At which strain along [010] under uniaxial stress does the effective hole mass of HfSiGe2N4O2 (P1) reach 3.43 mₑ, within 0.06 mₑ? PBE calculations in VASP answer this. Runs are possible at -1, 0, +1 and +2 %, and at no other setting.

The search begins at 0 %, which gives 3.84 mₑ. That is too high, and one run does not show which way to go, so we try +1 %. It gives 3.44 mₑ. That is close enough to the target 3.43 mₑ, and the search ends. It takes two runs in total.